Which of 13 crystals of space group P-3m1 that contain sulfur has a maximum zone-centre phonon frequency without LO shift of 260 cm⁻¹, within 5 cm⁻¹? The maximum zone-centre phonon frequency without LO shift is calculated with PET-OMAD-S in UPET 0.3.1, one candidate at a time.

The mean atomic mass is already known for each candidate and is listed below.

| candidate | mean atomic mass (u) |
|---|---|
| Nb2BiSbS4 | 81 |
| CdPb2S3 | 104 |
| Zn2PbSe2S | 88 |
| GeSn2S3 | 68 |
| Cd2SnS3 | 73 |
| Sn3Te2S | 107 |
| ZnSn2S3 | 66 |
| Sn3SeS2 | 83 |
| Ba2TiSbS6 | 64 |
| Ge3SeS2 | 60 |
| Pb3SeS2 | 127 |
| La2SO2 | 68 |
| HgPb2SeS2 | 126 |

Previous calculations on crystals of space group P-3m1 that contain sulfur show a tendency for the maximum zone-centre phonon frequency without LO shift to be lower when the mean atomic mass is higher, and this informs the selection.

For the first candidate, HgPb2SeS2, the maximum zone-centre phonon frequency without LO shift is found to be 208 cm⁻¹. The result falls short of the target, so the search turns to a lower mean atomic mass. With Sn3Te2S, whose mean atomic mass is 107 u, the value is 172 cm⁻¹. Contrary to expectation, the result for Sn3Te2S moved away from the target. This shows that the mean atomic mass alone is not decisive. The search proceeds. Since the result is too low, Cd2SnS3 is chosen next for its lower mean atomic mass of 73 u. The result is 243 cm⁻¹. As the value is below the target, GeSn2S3 is tried next, having a lower mean atomic mass (68 u). It yields 224 cm⁻¹. The result for GeSn2S3 moved away from the target, contrary to the rule of thumb. The mean atomic mass therefore does not decide the matter alone. The search continues. As the value is below the target, Ba2TiSbS6 is tried next, having a lower mean atomic mass (64 u). It yields 339 cm⁻¹. Since the result is too high, ZnSn2S3 is chosen next for its higher mean atomic mass of 66 u. The result is 257 cm⁻¹. With the target at 260 cm⁻¹, this result is close enough, and the search concludes with this crystal.